# Selecting a crystal with a target elastic constant C44 from crystals of space group F-43m

From 12 crystals of space group F-43m, a crystal with an elastic constant C44 of 80.2 GPa, within 2.0 GPa, was sought. Each candidate was calculated individually with EAM in LAMMPS 22 Jul 2025. The table below gives the mean nearest-neighbour distance for each candidate, as obtained in previous calculations.

```
candidate  mean nearest-neighbour distance (Å)
TiTaNi4                                  2.511
TiAlCuPt                                 2.696
FePd2Pt                                  2.615
TiCu4Pt                                  2.519
CoNi2Pd                                  2.515
TiCu4W                                   2.546
TiAlPt4                                  2.735
TiTaAlMo                                 2.834
AlCuWMo                                  2.734
ZrAg5                                    2.839
AlCu2Mo                                  2.644
AlNiCuAg                                 2.650
```

Among crystals of space group F-43m, earlier results showed that the elastic constant C44 was mostly lower where the mean nearest-neighbour distance was larger, and candidates were chosen accordingly.

A first calculation for TiAlPt4 yielded an elastic constant C44 of 40.3 GPa.

The value was below the target. A crystal with a smaller mean nearest-neighbour distance, TiTaNi4 at 2.511 Å, was calculated next and yielded 80.8 GPa.

This matched the target of 80.2 GPa within the tolerance, so this crystal was the one being looked for.